Among 13 crystals that contain hafnium, one is sought whose effective electron mass is 0.42 mₑ within 0.02 mₑ. Calculations with rev-vdW-DF2 in CP2K are run on one candidate after another. All structures had been relaxed with PBEsol before these calculations. Here is the band gap of each candidate, from earlier calculations.

| candidate | band gap (eV) |
|---|---|
| LiHf2InO6 (Pmm2) | 2.110 |
| BaSrHf2O6 (P4/mmm) | 3.679 |
| HfTiO4 (C2/m) | 2.759 |
| BaHfAl2O6 (P4/mmm) | 2.100 |
| CaHfAl2O6 (P4/mmm) | 2.260 |
| Zr3HfO8 (Pmm2) | 4.125 |
| HfAl2PbO6 (P4/mmm) | 2.243 |
| HfSiC2 (P3m1) | 0.642 |
| HfGeO4 (I4_1/a) | 4.261 |
| ZrHfO4 (P2_1/m) | 4.516 |
| ZrHf2TiO8 (C222) | 3.004 |
| ZrHf2N4 (R3m) | 0.775 |
| MgHfAl2O6 (P4/mmm) | 2.130 |

Among crystals that contain hafnium, a larger band gap has mostly gone with a larger effective electron mass in earlier results. That guides the choice here.

For MgHfAl2O6, the first candidate, the calculation gives 0.36 mₑ.

The last result sits below the target. Next comes CaHfAl2O6, with its larger band gap of 2.260 eV, and it gives 0.56 mₑ.

The last result sits above the target. Next comes HfAl2PbO6, with its smaller band gap of 2.243 eV, and it gives 0.52 mₑ.

After three runs, nothing fits. Judging from the results and the search rule, the band gap we need should lie between 2.130 eV and 2.243 eV, and no candidate left to try has a value there. Nearest was MgHfAl2O6, with 0.36 mₑ.